We want to find, among 13 films that contain titanium, one with an electron affinity of 4.950 eV (within 0.100 eV). Each candidate is calculated in turn using LDA in Quantum ESPRESSO. For each candidate we already have the band gap from earlier calculations:

| candidate | crystal structure | film | band gap (eV) |
|---|---|---|---|
| Sr2ZrTiO6(100) | I4/m | 5.6 Å | 3.7 |
| TiSiO4(010) | Cmmm | 6.2 Å | 1.4 |
| Sc2TiSiO7(010) | Cm | 12.9 Å | 3.8 |
| Hf3Ti2O10(100) | – | 9 Å, Ti at the surface | 1.5 |
| TiO2(010) | Pbcn | 5.4 Å | 2.8 |
| HfTiO4(100) | P-42_1m | 4.7 Å | 3.7 |
| ZrTiO4(100) | I-4m2 | 7.7 Å | 3.0 |
| Ti3S2O4(001) | – | 9 Å, S at the surface | 0.5 |
| MgTi2O5(001) | Cmcm | 14.8 Å | 2.3 |
| TiZnMoO6(010) | Cm | 7.3 Å | 2.6 |
| SrTiO3(100) | I4/mcm | 10.9 Å | 2.6 |
| Sr2HfTiO6(100) | I4/m | 8.3 Å | 3.1 |
| Hf3TiO8(010) | Immm | 10.0 Å | 2.2 |

Earlier results for films that contain titanium suggest that a larger band gap usually goes with a smaller electron affinity, and we use that to guide the choice. Starting with TiSiO4(010), the calculated electron affinity is 6.626 eV. Since the result is too high, I moved to a crystal with a larger band gap, namely TiO2(010) (2.8 eV), which gives 4.929 eV. So this is the one, and the search ends after two runs.